We want the thickness of a film with (110) faces at which RuSi (CsCl type) has a mean nearest-neighbour distance of 2.503 Å. A deviation of up to 0.001 Å is acceptable. The calculations use MACE-MPA-0 in MACE. The allowed settings are 6.1, 8.2, 10.2 and 12.3 Å, and no others.

The first run is at 12.3 Å. It gives 2.495 Å. A first result below the target at the outermost setting leaves only one direction open. The search therefore turns to 10.2 Å and finds 2.497 Å.

The direction is correct. The step was too small, so we try 8.2 Å. This gives 2.503 Å. The result agrees with the target 2.503 Å within the tolerance. We stop after three runs.